Finding the pressure that gives Ti (bcc) the wanted density of states near the Fermi level

We're searching for the pressure that gives Ti (bcc) a density of states near the Fermi level of 1.77 states/eV per atom, plus or minus 0.02 states/eV per atom, by running r2SCAN in VASP at several settings. Runs exist for 0, 5, 10 and 20 GPa. Those are the only settings we can pick from.

The first run, at 0 GPa, gives 2.22 states/eV per atom. So the opening run was at the edge of the range, and it gave too high a value. There is no room to go further out, which means every remaining candidate is on one side. We take 10 GPa next and get 1.96 states/eV per atom. If we draw a straight line through the last two runs, it reaches the target at about 17.3 GPa. The nearest setting we can use is 20 GPa, and that gives 1.77 states/eV per atom. That meets the target of 1.77 states/eV per atom within the tolerance. The search took three runs in total.

The table below gathers the runs we just walked through, listed in the order they were done.

```
pressure (GPa)	DOS within 0.2 eV of the Fermi level (states/eV per atom)
0	2.22
10	1.96
20	1.77
```